For HfN (rock salt), we seek the pressure that brings the Drude plasma energy to 9.23 eV, allowing a deviation of 0.01 eV. The values come from VASP calculations with PBE. Calculations are available at 0, 1.5, 3 and 4.5 GPa and at no other settings.

The search opens with a run at 4.5 GPa, which gives 9.26 eV. The first run was placed at one end of the range of settings, and its result came out too high. Only settings on one side are left to try, so the search moves to 3 GPa, which gives 9.23 eV. This lies within the tolerance of the target, and the search ends after two runs.